A crystal with the chosen electronic permittivity among crystals that contain beryllium

Goal: an electronic permittivity of 6.52, within 0.08, among 8 crystals that contain beryllium. The electronic permittivity comes from PBE calculations in VASP, one candidate at a time.

The following table shows the band gap of the candidates, as obtained in earlier calculations.

| candidate | structure | band gap (eV) |
|---|---|---|
| BeS | rock salt | 0.974 |
| CaBe2CS | P3m1 | 1.229 |
| Be2SeS | P-4m2 | 2.515 |
| Y3BePS4 | P-43m | 1.730 |
| Zn3BeS4 | P-43m | 2.694 |
| LaBe2N2Cl | P-6m2 | 1.483 |
| Zn2Be2SeS3 | P3m1 | 2.058 |
| ZnBeS2 | P-4m2 | 3.179 |

For crystals that contain beryllium, those whose band gap is larger have mostly had an electronic permittivity that is lower, according to earlier results. That guides which candidate comes next.

1. Starting with ZnBeS2, the electronic permittivity is 5.59.
2. Below target. The next choice is Zn3BeS4, with a smaller band gap of 2.694 eV, giving 5.75.
3. That is too low, so the next candidate should have a smaller band gap: Zn2Be2SeS3, with 2.058 eV. It gives 5.87.
4. Too low, so I pick Y3BePS4, whose band gap is smaller at 1.730 eV. Its result is 7.74.

Summary after four runs: the search found no crystal. With 6.52 as the target, the search rule and the results in hand place the wanted band gap between 1.730 eV and 2.058 eV, and no remaining candidate has a value there. The closest result was 5.87, for Zn2Be2SeS3.